Which pressure gives In2SbP (R3m) a volume per atom of 29.99 Å³? The tolerance is 0.20 Å³. Runs with PBE in VASP settle this. Runs are available only at the following settings: 0, 2, 4, 6 and 8 GPa.

Starting at 0 GPa gives a value of 31.31 Å³. The result up to now is too high. The relevant fact is that pressure lowers the volume per atom. This points toward 2 GPa. At 2 GPa the value is 30.06 Å³. The result matches the target of 29.99 Å³ within the tolerance. The search stops after two runs.